We determine the strain along [1-100] under uniaxial stress at which the mean nearest-neighbour distance of GaInN2 (P3m1) reaches 2.0355 Å to within 0.0005 Å, using PBE calculations performed with VASP. Calculations could be carried out only at -2.4, -1.2, 0, +1.2 and +2.4 %.

The search starts at 0 % and returns 2.0335 Å. The value obtained so far is too low. Since stretching a crystal usually moves its atoms apart, the next run used +2.4 %, which gave 2.0373 Å. From a linear estimate through the last two points, the target is expected near +1.3 %. We therefore run at +1.2 %, the closest available setting, and obtain 2.0354 Å. The result agrees with the target of 2.0355 Å within the tolerance, which concludes the search.